Search among crystals of three elements for a target effective hole mass

This page records a search among 11 crystals of three elements for an effective hole mass of 0.250 mₑ, within 0.040 mₑ. Each candidate is calculated in turn with WC in FLEUR MaX-R8.1. Prior to these calculations, the structures were relaxed with PBEsol.

For reference, band gap is listed below for all candidates, taken from calculations made earlier.

```
candidate     structure  band gap (eV)
LiYTe2             R-3m          0.744
Al3As2P            P3m1          1.246
YNiSb      half-Heusler          0.305
YTlBr4             Cmmm          2.766
KNbO2          P6_3/mmc          1.223
ScAl3N4            P3m1          2.986
MgZn5O6              Cm          1.062
MgTiO3              R3m          2.289
AlInAs2             R3m          0.463
SiGe5N8            R-3m          2.121
SiSn3C4           P-43m          1.628
```

Among crystals of three elements, a larger band gap has mostly been found together with a larger effective hole mass in earlier results. The choice of the next candidate was guided by this.

1. A first calculation for SiGe5N8 yields 0.760 mₑ.
2. The value lies above the target, and a candidate with a smaller band gap is taken: MgZn5O6 (1.062 eV), which gives 0.588 mₑ.
3. Since the value is too high, a smaller band gap is looked for. YNiSb (0.305 eV) is chosen and gives 0.256 mₑ.

Since the result lies within the tolerance of the target, the search among the crystals is ended here, after three runs.